The question is which biaxial strain in the (001) plane brings the in-plane stress of ZrO2 (P4_2/nmc) to 5.0 GPa, within 1.0 GPa. Calculations with PBE in VASP 6.6.1 answer it. The set of possible settings is limited to -2, -1, +1 and +2 %.

The first run, at -1 %, gives -5.4 GPa.

So far the result is too low. Since more stretching needs more tensile stress, the next setting is +2 %. It gave 9.9 GPa.

A straight line through the last two results points to roughly +1.0 %. The next run uses +1 %, the nearest setting. It yields 5.1 GPa.

This is close enough to 5.0 GPa. The search is complete.